The target is a density of 6.06 g/cm³ for Sc2TaNbO8 (Pnc2), to within 0.02 g/cm³. The setting varied is pressure, and each run uses PBEsol in VASP. Calculations are available only at the following settings: 0, 4, 8, 12 and 16 GPa.

The search begins at 0 GPa, with a result of 5.94 g/cm³. At this point the value is too low. From physics, pressure raises the density, so 8 GPa comes next, with a result of 6.16 g/cm³.

On a straight line through the previous two results the target falls at about 4.4 GPa. Running at 4 GPa, the nearest setting, gives 6.05 g/cm³. The search is complete after three runs, since the result lies within the tolerance.